**Finding the share of Se replaced by Te that gives NbSeS (single layer) a target lattice parameter b**

The task is to find the share of Se replaced by Te at which NbSeS (single layer) has a lattice parameter b of 5.8693 Å, to within 0.0100 Å. The calculations use PBEsol in VASP. We can only run the calculation at the following settings: 0, 25, 50, 75 and 100 %.

The starting run at 50 % comes out at 5.9148 Å. Too high. With only one point we do not yet know which way to move, so we run at 75 % and get 6.0021 Å. That step took us the wrong way. At 25 %, on the opposite side, the result is 5.8757 Å. This matches the target of 5.8693 Å within the tolerance, so the search stops after three runs.

Here are the runs from this section once more, in the order in which they were done.

| share replaced (%) | b (Å) |
|---|---|
| 50 | 5.9148 |
| 75 | 6.0021 |
| 25 | 5.8757 |